The aim is to find the biaxial strain in the (001) plane at which the mean nearest-neighbour distance of AlGa2As2N (I-4m2) reaches 2.2743 Å, within 0.0020 Å. This is determined by a series of PBE calculations in GPAW. Within this study, a crystal can be evaluated at -1, 0, +1 and +2 % only.

The initial setting is 0 %. This gives 2.2792 Å. So far the value is too high. It is known that stretching a crystal usually moves its atoms apart. The search therefore moves to -1 %, and the result is 2.2704 Å. Although 2.2743 Å lies between the results for -1 % and 0 %, which are adjacent among the available settings, neither result falls within the tolerance. Of the two, -1 % comes closest, with 2.2704 Å. Interpolating linearly gives an estimate of about -0.6 %.